**Mean nearest-neighbour distance of Ni2Si (P6_3/mmc) as a function of pressure**

Target: a mean nearest-neighbour distance of 2.2926 Å for Ni2Si (P6_3/mmc), within 0.0020 Å. Setting: pressure. Method: PBEsol in Quantum ESPRESSO. The available settings are limited to 0, 5, 10 and 15 GPa.

The search opens with a run at 0 GPa. The result is 2.3083 Å. The current value is too high. It is known that pressure usually brings the atoms closer together, so 10 GPa is the sensible next setting. It gives 2.2771 Å. Drawing a straight line through the last two results puts the target near 5.0 GPa. We run the nearest available setting, 5 GPa, and get 2.2928 Å. This is close enough to 2.2926 Å, and the search ends.